Matching a required Young's modulus within crystals of space group Cmmm

Among 15 crystals of space group Cmmm, the aim is a Young's modulus of 249.81 GPa (tolerance 8.00 GPa). Candidates are calculated one by one using SevenNet-l3i5 in SevenNet 0.13.0. Earlier calculations give the mean nearest-neighbour distance of each candidate:

| candidate | mean nearest-neighbour distance (Å) |
|---|---|
| NbPO4 | 1.78 |
| YTaO4 | 2.04 |
| TiMnGa2 | 2.68 |
| LiInO2 | 2.02 |
| Mn3Zn4Ni | 2.61 |
| SiTeO4 | 1.86 |
| AlCoCu2 | 2.51 |
| ZrSiO4 | 1.87 |
| Al8CoCuRh2Ru4 | 2.57 |
| Ba2SrSn3O9 | 2.25 |
| VGeO4 | 1.91 |
| Mn3Zn4Pt | 2.65 |
| HfTi2TaO8 | 2.01 |
| LaLuMgGe2 | 2.81 |
| NbRuO4 | 2.03 |

For crystals of space group Cmmm, a lower Young's modulus has mostly been found together with a larger mean nearest-neighbour distance, and the selection relies on this. For Al8CoCuRh2Ru4, the first candidate, the Young's modulus comes out as 164.41 GPa. The result falls short of the target. We turn to YTaO4, whose mean nearest-neighbour distance is smaller at 2.04 Å, and obtain 190.01 GPa. Too low: the next candidate needs a smaller mean nearest-neighbour distance. NbPO4, at 1.78 Å, yields 270.39 GPa. A straight line through the last two results puts the target at a mean nearest-neighbour distance of about 1.85 Å. Of the remaining candidates, SiTeO4 comes nearest (1.86 Å) and gives 246.46 GPa. After four runs, this crystal is identified as the one sought.